For Y2O3 (R-3c), the shear modulus depends on share of Y replaced by Lu. The aim is a value of 76.19 GPa, within 1.00 GPa. The calculations are done with MACE-MPA-0+D3(BJ) in MACE. The settings at which a calculation may be performed are restricted to 0, 25, 50, 75 and 100 %.

The first run is at 100 %. It gives 81.73 GPa.

An end setting was tried first, and the value was too high. The remaining settings all lie on one side of it. Next comes 75 %, which gives 76.06 GPa.

The result 76.06 GPa at 75 % is close enough to 76.19 GPa. It took two runs to get there.

An interpolation between the runs gives a setting of about 75.6 % for exactly 76.19 GPa.